We want the biaxial strain in the (0001) plane at which LiGaSeS (P3m1) has an in-plane stress of −1.64 GPa, with a tolerance of 0.10 GPa. Each run is a PBE+D3(BJ) calculation in GPAW 26.7.0. Only the following settings can be used in a run: -2, -1, +1 and +2 %.

At +2 %, the first run gives 1.26 GPa.
The next run uses −1 % and gives −0.76 GPa. This choice follows from two facts: the value so far is too high, and more stretching needs more tensile stress.
The linear estimate from the last two runs is about −2.3 %. At −2 %, the nearest available setting, the result is −1.60 GPa.
The value is close enough to the target of −1.64 GPa, so no further run is needed.